For ZrB2 (P6/mmm), the volume per atom should come to 10.08 Å³, within 0.01 Å³. Calculations with PET-OMAD-S in UPET determine the share of Zr replaced by Sc needed. Calculations are available only at the following settings: 0, 33.3, 66.7 and 100 %.

Starting at 100 %, the run gives 9.83 Å³. Starting at an extreme setting gave a value below the target. The remaining candidates therefore all lie on one side, and 33.3 % is tried next. The result is 9.99 Å³. Moving further in the same direction, to 0 %, gives 10.08 Å³. With this value inside the tolerance, no further runs are needed.